**Matching a wanted formation energy among crystals that contain titanium**

Which of 11 crystals that contain titanium has a formation energy of -0.513 eV/atom, within 0.090 eV/atom? I calculated the formation energy with PBEsol in the unnamed code, one candidate at a time.

The table below lists the mean nearest-neighbour distance for every candidate, taken from earlier calculations.

```
candidate    structure  mean nearest-neighbour distance (Å)
Ti3Nb3Si4         Amm2                                2.498
Ba2TiRuO6       P4/mmm                                2.137
TiAl2Pt         Pmc2_1                                2.663
Hf2Ti5NbSi8       Pmm2                                2.590
TiTaNb2C4       P4/mmm                                2.207
TiNb2        CdI2 type                                2.777
Ti3MoSi4          Pmmm                                2.561
Ti2W2SiGe         P4mm                                2.568
Ti2SiGeO8           C2                                1.704
K2TiWO6           Amm2                                1.989
Sr2TiSnO6       P4/mmm                                2.127
```

Earlier results for crystals that contain titanium show that those with a larger mean nearest-neighbour distance mostly have a higher formation energy, and I used this to guide my choice.

I started with Ti2SiGeO8, which gives -2.632 eV/atom. Since the value is too low, I chose TiTaNb2C4, with a mean nearest-neighbour distance of 2.207 Å, which is larger. The result is -0.750 eV/atom. The result is below the target, so I picked Ti3Nb3Si4, whose mean nearest-neighbour distance is larger at 2.498 Å. It gives -0.814 eV/atom. With Ti3Nb3Si4, the value went the wrong way despite the rule of thumb. Clearly the mean nearest-neighbour distance is not the whole story, and the search continues. Falling short of the target, I turned to a crystal with a larger mean nearest-neighbour distance, Hf2Ti5NbSi8 at 2.590 Å. It gives -0.562 eV/atom. With this, the search is over: this crystal is the one I was after.